Adjustment of biaxial strain in the (001) plane toward a set minimum direct gap for ZnBe5O6 (Cm)

The target was a minimum direct gap of 4.023 eV for ZnBe5O6 (Cm), within 0.008 eV, reached by varying the biaxial strain in the (001) plane. The calculations used PBE in Quantum ESPRESSO 7.5. Runs were possible only at -1, 0, +1 and +2 %.

The first run, at 0 %, gave 4.082 eV. One run above the target left the direction open, so the next was made at +1 %. It gave 4.045 eV.

From a straight line through the last two points, the target lay at about +1.6 %. A run at the nearest available setting, +2 %, returned 4.004 eV. No setting met the tolerance. The target of 4.023 eV lay between the results for +1 % and +2 %, two neighbouring settings, but neither result came within the tolerance. The closest was +2 %, at 4.004 eV. A linear interpolation between the two results reached the target at about +1.5 %.